Finding the thickness of a film with (100) faces that gives SiO2 (rutile) the minimum direct gap we want

Suppose we want the minimum direct gap of SiO2 (rutile) to be 4.876 eV, give or take 0.004 eV. What thickness of a film with (100) faces is needed? Calculations with LDA, using CP2K, will tell us. Runs are possible at 6.4, 8.5, 10.6 and 12.7 Å, and at no other settings in between or beyond these.

We begin at 12.7 Å, which gives 4.856 eV. As the first run was made at an end of the range and fell short, there is just one direction left to explore. Trying 8.5 Å gives 4.907 eV. The results at 8.5 Å and 12.7 Å lie on either side of the target, so we choose 10.6 Å, between them, and get 4.877 eV. The result is close enough to the target value of 4.876 eV, so no further runs are needed.